You want to know what share of Sr replaced by Ca brings the density of SrSi2 (I4_1/amd) to 3.262 g/cm³, give or take 0.040 g/cm³. I find out with r2SCAN in VASP. Keep in mind that the setup allows 0, 25, 50, 75 and 100 % and nothing else.

At 0 %, the first run comes out at 3.487 g/cm³.

The first run was made at an extreme of the available settings, and the value obtained was too high. Only the settings on one side therefore remain, and 25 % is taken next. It gives 3.278 g/cm³.

It falls within the tolerance, which ends the search after two runs.